Search over share of S replaced by Se for a prescribed mean nearest-neighbour distance in WS2 (R3m)

Calculations with rev-vdW-DF2 in VASP 6.6.1 were used to find the share of S replaced by Se that brings the mean nearest-neighbour distance of WS2 (R3m) to 2.4907 Å within 0.0060 Å. The computed settings are restricted to 0, 16.7, 50, 83.3 and 100 %.

The initial calculation at 50 % yields 2.4571 Å. As the value is below the target and its dependence on the setting is not yet known, a further run was made at 100 %, yielding 2.5460 Å. Drawing a straight line through the last two points places the target at about 69 %. The run at 83.3 %, the nearest available setting, gives 2.4878 Å. The deviation from the target of 2.4907 Å is within the tolerance, and the search ends after three runs.

All runs are summarized in the table below, in the sequence in which they were carried out.

```
share replaced (%)  mean nearest-neighbour distance (Å)
50                                               2.4571
100                                              2.5460
83.3                                             2.4878
```